## The change in volume per atom of Nb2WMo (Pmm2) as a function of the pressure

Using UPET 0.3.1 with PET-MAD-S 1.6, runs at several settings were made to find the pressure at which the change in volume per atom of Nb2WMo (Pmm2) is -4.781 %, within 0.300 %. Only the settings 4, 8, 12 and 16 GPa were available for the runs.

A first run was made at 16 GPa and gave -8.623 %. A value below the target was obtained in the first run, which used a setting at one end of the range. The search is therefore continued on the one remaining side, with 12 GPa. The result is -6.824 %.

From a linear estimate based on the last two runs, the target should be reached at about 7.5 GPa. Running at the nearest available setting, 8 GPa, gives -4.785 %. As this falls within the allowed deviation from -4.781 %, the search stopped here, having taken three runs in total.